The aim here is to find at which biaxial strain in the (100) plane the strain normal to the plane of GaPb2SbO6 (P4/mmm) comes to −0.67 %, within 0.10 %. I answer this with PBEsol calculations in the unnamed plane-wave code. Calculations can be carried out only at the following settings: -2, -1, +1 and +2 %.

The first run, at −2 %, gave 1.45 %. The value obtained so far was too high. Since a crystal that is stretched in a plane usually gets thinner across it, I chose +1 % as the next setting, which gave −0.66 %. This is close enough to −0.67 % to fall within the tolerance, so no further runs were needed.